Let us ask at what strain along [0001] under uniaxial stress the mean nearest-neighbour distance of AgPt (WC type) equals 2.809 Å, allowing a tolerance of 0.001 Å. The answer comes from calculations with PET-OMat-S, made in UPET. Only a discrete set of settings can be examined here, namely 0, +0.75, +1.5 and +2.25 %.

The search starts at +1.5 %, where the calculation gives 2.804 Å.

The result falls short of the target. One run cannot show the direction, so we try 0 % as well and obtain 2.814 Å.

A straight line through the last two points meets the target at about +0.75 %. The nearest available setting, +0.75 %, yields 2.809 Å.

This lies within the tolerance of the target, so the search ends after three runs.